Which of 13 crystals that contain oxygen has a Young's modulus of 371.58 GPa, within 10.00 GPa? We calculated the Young's modulus with PET-OMat-S in UPET 0.3.1, one candidate at a time. The volume per atom of each candidate, known from earlier calculations, is listed in the following table.

| candidate | volume per atom (Å³) |
|---|---|
| CaRuO3 (cubic perovskite) | 12.0 |
| Al2O3 (R-3c) | 8.8 |
| TaNbAl2O8 (Cm) | 12.2 |
| TaVO4 (Pmmm) | 11.6 |
| HfVMo2O8 (C222) | 13.1 |
| MgZnCd2Co2O6 (Cm) | 13.7 |
| GeO2 (Pa-3) | 9.0 |
| La2AlFeO6 (C2/m) | 11.8 |
| CdSnSeO2 (P4/mmm) | 18.3 |
| Mg3ZnO4 (P-43m) | 12.3 |
| MgZn3O4 (Pm-3m) | 10.1 |
| SmAuO3 (cubic perovskite) | 14.1 |
| TaMoO4 (Cmmm) | 12.4 |

The choice of candidates was guided by earlier results for crystals that contain oxygen, in which a larger volume per atom mostly goes with a lower Young's modulus. The search started with MgZnCd2Co2O6, whose Young's modulus comes out as 79.15 GPa. To raise the result, we selected a crystal with a smaller volume per atom: Al2O3, at 8.8 Å³. Its calculation yields 367.51 GPa. This crystal thus satisfies the target of 371.58 GPa within the tolerance and is the one sought.